Finding the biaxial strain in the (100) plane that gives GaIn2Se2S (Cm) a chosen volume per atom

The task is to find the biaxial strain in the (100) plane that brings the volume per atom of GaIn2Se2S (Cm) to 27.54 Å³, within 0.04 Å³. Each run is a PBE+D3(BJ) calculation in GPAW. Runs are available only at 0, +0.8, +1.6 and +2.4 %.

At 0 %, the first run yields 26.68 Å³.
At this point the value is too low. A known fact helps here: stretching a crystal usually gives it more volume. It points the search toward +1.6 %. The value for +1.6 % is 27.27 Å³.
The last two runs define a straight line. That line hits the target at roughly +2.33 %. The run at +2.4 %, the nearest setting, gives 27.56 Å³.
The target was 27.54 Å³. This result lies within the tolerance, so we stop after three runs.